The task is to find, among 9 sheets that contain sulfur, one whose minimum direct gap is 1.050 eV within 0.030 eV. Calculations use WC in SIESTA 5.4.2, one crystal at a time.

For each candidate, the mean nearest-neighbour distance from earlier calculations is as follows.

| candidate | mean nearest-neighbour distance (Å) |
|---|---|
| In2SeS | 2.59 |
| HfSeS | 2.58 |
| Zr2SnS6 | 2.57 |
| GaTlSeS | 2.56 |
| Sn2SeS | 2.66 |
| BiSbS3 | 2.75 |
| BiSb5S9 | 2.72 |
| W2Se3S | 2.48 |
| MoSeS | 2.46 |

Guide for sheets that contain sulfur, from earlier results: a larger mean nearest-neighbour distance mostly comes with a smaller minimum direct gap. For HfSeS, the first candidate, the result is 1.523 eV. The result exceeds the target, so the search moves to a larger mean nearest-neighbour distance: BiSb5S9 (2.72 Å) yields 0.849 eV. The last two results, on a straight line, call for a mean nearest-neighbour distance near 2.68 Å. Sn2SeS comes closest with 2.66 Å and gives 1.036 eV. The match to 1.050 eV identifies this crystal as the one sought. Three runs were made in all.